Calculations with PET-OMat-S in UPET were run on 10 gallium-doped crystals that contain oxygen, one at a time, to find one whose change in volume per atom reached -1.86 % within 0.20 %. For each candidate the distance to the site's neighbours had been calculated before. The table gives these values.

```
candidate  crystal structure                                                               defect  mean distance to neighbours (Å)
SiCO4                 C222_1                                           Ga-doped, cell of 24 atoms                           1.8194
NiCuO4                  Imma                                           Ga-doped, cell of 24 atoms                           2.0046
ZrSiO4              I4_1/amd                                           Ga-doped, cell of 36 atoms                           1.8168
HfTiO4                 I-4m2  Ga-doped, −1.6% biaxial strain in the (001) plane, cell of 30 atoms                           2.0035
In2O3                   R-3c                                           Ga-doped, cell of 30 atoms                           2.0824
LuNbSi2O8              I-4m2                                           Ga-doped, cell of 36 atoms                           1.8149
Ti3Pb2O8                C2/m                                           Ga-doped, cell of 26 atoms                           1.8712
BaIn2O4               P2_1/m                                           Ga-doped, cell of 28 atoms                           2.1111
In2SiGeO7                 Cm                                           Ga-doped, cell of 44 atoms                           2.0524
Mg4TeO7                F-43m                                           Ga-doped, cell of 24 atoms                           1.8676
```

Previous results for gallium-doped crystals that contain oxygen had shown that the change in volume per atom was mostly smaller where the distance to the site's neighbours was larger. This was used to pick candidates. A first calculation on Ga-doped In2O3 gave a change in volume per atom of -2.11 %. To bring the value up toward the target, a smaller distance to the site's neighbours was tried: Ga-doped In2SiGeO7, at 2.0524 Å, which gave -1.95 %. The value fell within the tolerance, so the search ended with this crystal.